# Selecting a crystal from crystals that contain aluminium by its bulk modulus

This section asks which of 10 crystals that contain aluminium reaches a bulk modulus of 62.7 GPa, to within 5.0 GPa. Candidates are calculated one by one with MACE-MPA-0 in MACE. Earlier calculations provide the volume per atom of the candidates. The following table summarises them.

```
candidate      structure  volume per atom (Å³)
Al3InSb2As2         Amm2                 27.86
Al2SbAs            P-4m2                 26.35
Al2Ni2Cu3Ag3          Pm                 14.26
Al5Sb4As             I-4                 28.43
Al8In2SbAs4P5         Cm                 23.48
LaAlO3              R-3c                 11.17
TiAl8Ir3            Cmmm                 17.71
LaLu2AlO6         Pmn2_1                 13.33
Al3CoNi4Si2         Amm2                 11.49
Al2GaB3P3N3         P31m                 11.93
```

Within crystals that contain aluminium, earlier results show a trend. Those whose volume per atom is larger mostly have a bulk modulus that is lower. This trend guides which candidate is taken next.

1. The first calculation is for LaAlO3. It yields a bulk modulus of 189.3 GPa.
2. The result is above the target. The next candidate, Al5Sb4As, has a larger volume per atom of 28.43 Å³ and gives 55.1 GPa.
3. A straight line through the last two results puts the target at a volume per atom of about 27.45 Å³. Of the crystals left, Al3InSb2As2 comes nearest (27.86 Å³) and gives 53.8 GPa.
4. The result for Al3InSb2As2 moved away from the target, against the rule of thumb. The volume per atom is therefore not all that counts. A result that is too low calls for a smaller volume per atom. The candidate Al2SbAs has 26.35 Å³. It yields 60.3 GPa.

This value is within the tolerance. The search thus ends after four runs with this crystal.